Here the question is which of 13 crystals that contain chromium reaches a formation energy of −0.90 eV/atom, within 0.03 eV/atom. The candidates are calculated with PBEsol in VASP 6.6.1, one at a time. The following table lists the candidates together with their mean atomic mass, which is already known.

| candidate | mean atomic mass (u) |
|---|---|
| Ta3V2CrC6 (C2/m) | 64.07 |
| CrWN2 (P-62m) | 65.96 |
| CrFe4 (C2/m) | 55.08 |
| LiCrSeS (Cm) | 42.49 |
| CrCl2 (Pnn2) | 40.97 |
| CrCo2Si (Heusler) | 49.49 |
| CrCoAsP (P3m1) | 54.21 |
| TiTaCrN3 (P-3m1) | 53.81 |
| YCrGe3 (P6_3/mmc) | 71.76 |
| CrInAsO6 (P312) | 37.53 |
| NbCrMoN3 (Imm2) | 47.15 |
| Li2CrGeS6 (R3) | 33.09 |
| MnCr2S4 (C2/m) | 41.02 |

Among crystals that contain chromium, earlier results show a general pattern: where the mean atomic mass is higher, the formation energy is mostly higher as well. This helps guide the search.

We begin with CrCoAsP. Its formation energy comes out as −0.39 eV/atom.

This is above the target. A lower mean atomic mass should help. CrInAsO6 has a mean atomic mass of 37.53 u, and its result is −1.40 eV/atom.

A linear estimate from the two most recent results suggests a mean atomic mass of roughly 45.79 u. The closest candidate left is NbCrMoN3, at 47.15 u, which yields −0.73 eV/atom.

A straight line through the last two results puts the target at a mean atomic mass of about 44.71 u. Of the remaining candidates, LiCrSeS comes nearest, with 42.49 u, and gives −0.92 eV/atom.

That is close enough to −0.90 eV/atom, and the search ends with this crystal.